Finding the share of Pb replaced by Na that gives PbSe (rock salt) a chosen lattice parameter a

Using PBEsol in the unnamed plane-wave code, we search for the share of Pb replaced by Na at which the lattice parameter a of PbSe (rock salt) comes to 6.0802 Å, allowing a deviation of 0.0020 Å. The setting must come from the list 0, 3.7, 6.25 and 12.5 %, as these are the only values at which a run is possible.

The search opens with a run at 0 %. It yields 6.1017 Å. An extreme setting starts the search, and its result exceeds the target. This leaves candidates on one side only. Among them, 3.7 % comes next and gives 6.0812 Å. This meets the target 6.0802 Å within the tolerance and ends the search after two runs.